Adjusting the strain along [111] under uniaxial stress to give CdS (zinc blende) a chosen volume per atom

For CdS (zinc blende), the task is to find the strain along [111] under uniaxial stress at which the volume per atom comes to 24.746 Å³, give or take 0.009 Å³. The runs were done with revPBE+D3 in SIESTA 5.4.2. One thing to be aware of is that the setting cannot be varied freely. Runs are possible at -0.75, 0, +0.75 and +1.5 % and at no other values.

A first run at 0 % gives 24.612 Å³.

The current result is too low, and stretching a crystal usually gives it more volume. Putting those two together, the next setting to try was +1.5 %. It gave 24.742 Å³. This is close enough to the target of 24.746 Å³, and the search ends after two runs.